Looking among 9 crystals of four elements for an elastic constant C12 of 134.75 GPa within 5.00 GPa. Elastic constant C12 is calculated for one candidate at a time, with PET-MAD-S 1.6 in UPET.

From earlier calculations, the candidates have the following mean nearest-neighbour distances.

| candidate | structure | mean nearest-neighbour distance (Å) |
|---|---|---|
| Zr2HfNb2N5 | R3m | 2.23 |
| Ta3V3GaGe | R3 | 2.54 |
| CuAgAuSn | P3m1 | 2.74 |
| MgCu2SnTe4 | I-4 | 2.64 |
| MgV3Cu3Pd | P4mm | 2.58 |
| BaZn2AsP | P4mm | 2.62 |
| Ga2CuSnN4 | P-6m2 | 1.98 |
| RbMgInP2 | P-4m2 | 2.77 |
| KLi2BN2 | I4/mmm | 1.86 |

Among crystals of four elements, a larger mean nearest-neighbour distance has mostly gone with a lower elastic constant C12 in earlier results. The choice follows this.

First candidate: Ta3V3GaGe, elastic constant C12 120.64 GPa.

The value lies below the target, and a candidate with a smaller mean nearest-neighbour distance is taken: Zr2HfNb2N5 (2.23 Å), which gives 133.76 GPa.

This crystal lies within tolerance of the target, and the search is complete.